Let's find the pressure at which the lattice parameter b of Sr2TaBiO6 (Pmm2) hits 7.5696 Å, within 0.0100 Å. We use the unnamed code with PBEsol for each run. Keep in mind that runs are possible only at 0, 2, 4 and 6 GPa, and at no other setting.

A first run at 0 GPa gives 7.8056 Å. The value so far is too high. We know that pressure usually shortens the lattice parameters, so the next setting should be on the side this points to. That is 4 GPa, and it gives 7.6289 Å. A straight line through the last two runs reaches the target at about 5.3 GPa. The nearest setting we can use is 6 GPa, and it gives 7.5694 Å. That is within the tolerance of the target, so the search ends here.